### Search for a target Young's modulus among crystals of two elements

Among 11 crystals of two elements, one with a Young's modulus of 106.6 GPa within 10.0 GPa is sought. Candidates are calculated one after another using TPSS in VASP.

The mean nearest-neighbour distance of every candidate is known from earlier calculations and is given in the following table.

```
candidate	structure	mean nearest-neighbour distance (Å)
WS3	ReO3 type	2.3391
MgO	rock salt	2.1148
MgAg3	Cu3Au type	2.9118
AlSb	wurtzite	2.6853
AlN	zinc blende	1.8996
BaCl2	fluorite	3.1838
HfN	rock salt	2.2633
AlSb	zinc blende	2.6881
NaBr	rock salt	3.0055
AlAs	wurtzite	2.4692
InP	zinc blende	2.5766
```

For crystals of two elements, previous results show a lower Young's modulus in most cases where the mean nearest-neighbour distance is larger. This relation directs the search.

The initial calculation, for AlSb (wurtzite), yields 73.3 GPa. As the result falls short of the target, the next candidate has a smaller mean nearest-neighbour distance. This is InP, at 2.5766 Å, which gives 78.8 GPa. A straight line through the last two results places the target at a mean nearest-neighbour distance of about 2.0272 Å. Of the remaining candidates, MgO comes closest (2.1148 Å) and gives 298.2 GPa. A linear estimate from the last two results puts the target near a mean nearest-neighbour distance of 2.5181 Å. The nearest remaining candidate is AlAs, at 2.4692 Å, which yields 100.3 GPa. With its result inside the tolerance, this crystal is the one sought, and no further candidates are examined.